The task is to find, among 11 films that contain lanthanum, a crystal with a band gap of 2.5 eV, within 0.1 eV. We calculate the band gap for one candidate after another, with PBEsol in the unnamed code. For reference, we list the mean nearest-neighbour distance of each candidate. These values come from earlier calculations.

```
candidate,crystal structure,film,mean nearest-neighbour distance (Å)
La2SbTe3(100),P4/nmm,8.8 Å,3.0875
LaAlO3(11-20),R-3c,10.7 Å,1.9680
LaY3O6(11-20),P3m1,7.4 Å,2.1868
LaNbO4(110),C2/c,14.6 Å,1.9647
LaGdO3(11-20),–,"7 Å, La at the surface",2.2622
LaAs2(001),P2_1/c,10.2 Å,2.6593
LaLu(11-20),–,"11 Å, La at the surface",3.4005
LaSe(110),rock salt,17.0 Å,2.9733
La4InTe3(100),I4/mmm,12.8 Å,3.1442
LaNiBi(110),half-Heusler,7.0 Å,2.7152
La3Pb7(010),Cmmm,13.0 Å,3.3346
```

For films that contain lanthanum, earlier results suggest a simple trend: the mean nearest-neighbour distance and the band gap tend to move in opposite directions, so a larger mean nearest-neighbour distance mostly means a smaller band gap. We let this trend guide the search.

1. For LaNbO4(110), the first crystal we calculate, the band gap is 3.6 eV.
2. This is too high, so we turn to a crystal with a larger mean nearest-neighbour distance: LaGdO3(11-20), whose mean nearest-neighbour distance is 2.2622 Å. It gives 2.5 eV.

Since this falls within the tolerance, this crystal is the answer, found after two runs.